The aim is to find the thickness of a film with (10-10) faces at which the electron affinity of Ca2PbF6 (P-3m1) equals 1.667 eV to within 0.060 eV. Calculations were performed with PBE0@PBE in GPAW 26.7.0. The calculations used crystal structures that had been relaxed with PBE. Within this data set, the setting takes the values 3.5, 7, 10.4 and 13.9 Å only.

A first run was made at 13.9 Å. It gives 1.337 eV. An end setting was used first and its value is too low. Only one side is left to search, and 10.4 Å comes next, with 1.516 eV. The target has not yet been reached in this direction. A run further on, at 3.5 Å, gives 2.866 eV. The runs at 3.5 Å and 10.4 Å lie on either side of the target. The intermediate setting 7 Å gives 1.676 eV. This is within the tolerance, and the search ends after four runs.